This section determines the strain along [1-100] under uniaxial stress at which the density of states near the Fermi level of ReMoSeS3 (P3m1) reaches 0.38 states/eV per atom, within 0.01 states/eV per atom, using PBE+D3(BJ) calculations in the unnamed code. Runs can be carried out at -3, -1.5, 0, +1.5 and +3 %, and at no other setting.

A first calculation at 0 % yields 0.41 states/eV per atom. The value is above the target, but one result cannot show how the setting should change. A second run at -3 % gives 0.35 states/eV per atom. A linear estimate from the last two results places the target near -1.5 %. The closest setting available, -1.5 %, yields 0.38 states/eV per atom. This satisfies the tolerance, which concludes the search.

The following table gives all runs in the order in which they were carried out.

```
strain (%)  DOS within 0.2 eV of the Fermi level (states/eV per atom)
0                                                                0.41
-3                                                               0.35
-1.5                                                             0.38
```